## Selecting from single layers by ionisation energy

This search covers 12 single layers. We seek an ionisation energy of 6.2 eV within 0.1 eV. Each candidate is calculated in turn with HSE06 in VASP. All geometries had been optimized with PBEsol before this work. Known values of band gap from earlier calculations:

```json
[
  {"candidate": "Sn4TeSeS2", "band gap (eV)": 1.10},
  {"candidate": "ZnGa2S4", "band gap (eV)": 2.41},
  {"candidate": "Mg3BrCl5", "band gap (eV)": 7.04},
  {"candidate": "Cr3CoS4Br4", "band gap (eV)": 1.04},
  {"candidate": "CdGeI4", "band gap (eV)": 2.81},
  {"candidate": "Sr2SbPSe6", "band gap (eV)": 2.63},
  {"candidate": "CdNi2Cl6", "band gap (eV)": 4.31},
  {"candidate": "CdGeBr6", "band gap (eV)": 2.72},
  {"candidate": "Ga2In4TeSe5", "band gap (eV)": 2.02},
  {"candidate": "GeSn3S8", "band gap (eV)": 2.05},
  {"candidate": "Hf2Pt2Se3S5", "band gap (eV)": 1.68},
  {"candidate": "Bi6Te6Se2S", "band gap (eV)": 1.46}
]
```

For single layers, band gap and ionisation energy mostly rise together in earlier results. A larger band gap therefore suggests a higher ionisation energy.

A first calculation, for Bi6Te6Se2S, gives 5.9 eV.

Since this is too low, a crystal with a larger band gap is taken next: Ga2In4TeSe5, with a band gap of 2.02 eV, which gives 6.0 eV.

A straight line gives about 3.14 eV for the band gap. Among the remaining crystals, CdGeI4 (2.81 eV) is nearest. The result is 6.3 eV.

The result is close enough to 6.2 eV, so this is the crystal looked for.